Screening crystals that contain aluminium for a target band gap

The search covers 10 crystals that contain aluminium for a band gap of 1.459 eV ± 0.200 eV. Each candidate is calculated separately with r2SCAN in VASP. Before the calculations, each structure was relaxed with PBEsol.

Mean atomic mass is already known for each candidate:

| candidate | structure | mean atomic mass (u) |
|---|---|---|
| Mn2AlAu | Pmmm | 83.5 |
| AlFeBi2O6 | Fm-3m | 59.7 |
| ScAl3N4 | Cm | 22.7 |
| AlInAg2O4 | P-31m | 52.7 |
| Al4NiCuIr2 | Cmmm | 76.8 |
| Al2GaP3 | P3m1 | 36.1 |
| AlGa2InAs4 | Cm | 72.6 |
| Al2GaBN4 | Cm | 23.8 |
| ScHf4AlN2 | P-6m2 | 101.7 |
| AlGaMo6 | Pm-3 | 84.1 |

Among crystals that contain aluminium, a higher mean atomic mass has mostly gone with a smaller band gap in earlier results. The search uses this to choose candidates.

Starting with Al4NiCuIr2, the calculated band gap is 0.000 eV. The result is below target. Next is AlInAg2O4, with a lower mean atomic mass of 52.7 u, giving 1.356 eV. The target is met within the tolerance, and this crystal ends the search.